## Finding a crystal with the right longitudinal speed of sound among crystals of four elements

Using SevenNet-l3i5 in SevenNet, we calculate the longitudinal speed of sound of one candidate at a time, looking among 15 crystals of four elements for one that gives 5.8 km/s within 0.1 km/s.

We already have the mean atomic mass for all the candidates, as listed here.

```
candidate            mean atomic mass (u)
La2LuScO6 (P-6m2)                   59.37
TaPb2SbS6 (C2/m)                    90.95
Hf2SiGeO8 (I-4)                     48.81
YSc2In2N5 (Cmmm)                    47.85
AlGa3In2Sb6 (P3m1)                  99.70
In6Sb3AsP2 (Pmm2)                   99.26
Sr4Al3GaGe4 (P-6m2)                 65.97
SnPb3Te3S (P4/mmm)                 144.40
YSc2Ga2N5 (I-4m2)                   38.83
Ni6Ir2Si3Ge (Pm)                    74.46
MnCoNiPd (Pmmm)                     69.75
ZrHf2SnO8 (Pm)                      57.91
YCd4BiO4 (P4/mmm)                   81.15
MgZnCdS3 (P3m1)                     49.71
LaYAl2O6 (Fm-3m)                    37.78
```

Among crystals of four elements, earlier results show that the longitudinal speed of sound is mostly lower when the mean atomic mass is higher. This guides our choice of candidate.

The first candidate is LaYAl2O6, and its longitudinal speed of sound comes out as 7.8 km/s.

We are above the target, so we go to Ni6Ir2Si3Ge, whose mean atomic mass of 74.46 u is higher. This gives 4.8 km/s.

A linear estimate from the last two results suggests a mean atomic mass of about 62.23 u. Among the crystals still left, La2LuScO6 is nearest, at 59.37 u. Its result is 5.7 km/s.

This is within the tolerance of the target, so this crystal is the one we were looking for.